# Finding the biaxial strain in the (110) plane that gives Zn2SeS (P-4m2) the wanted minimum direct gap

Question for this entry: at which biaxial strain in the (110) plane does the minimum direct gap of Zn2SeS (P-4m2) come to 2.543 eV (within 0.009 eV)? I answer it with GLLB-SC runs in GPAW. The crystal structures had been relaxed with PBE before these calculations. Runs are possible at -1.5, -0.75, 0, +0.75 and +1.5 % and at no other setting.

Starting at 0 %, I get 2.629 eV. Too high. With a single point I cannot tell the direction, so I tried -0.75 % as well and got 2.637 eV.

The last step went the wrong way, so I went to +1.5 %, on the other side. It gives 2.467 eV. The last two runs, joined by a straight line, point to about +0.49 %. The closest I can take is +0.75 %, which gives 2.546 eV. Good enough: the result is within tolerance, and I made four runs in total.

I list every run so far below, in the order in which it was made.

| strain (%) | minimum direct gap (eV) |
|---|---|
| 0 | 2.629 |
| -0.75 | 2.637 |
| 1.5 | 2.467 |
| 0.75 | 2.546 |